Searching over the pressure for a target density in TiTaCuRu (F-43m)

The task is to find the pressure at which TiTaCuRu (F-43m) has a density of 10.98 g/cm³, within 0.02 g/cm³. The calculations are carried out with PBE in Quantum ESPRESSO 7.5. The set of available settings is limited to 0, 2, 4 and 6 GPa.

We start at 0 GPa, which gives 10.75 g/cm³. The value so far is too low. Since pressure raises the density, the next setting should be 2 GPa, which gives 10.87 g/cm³.

A linear estimate from the last two runs puts the target at about 3.8 GPa. The nearest setting we can use is 4 GPa, giving 10.97 g/cm³. The target of 10.98 g/cm³ is met within the tolerance, and the search ends here.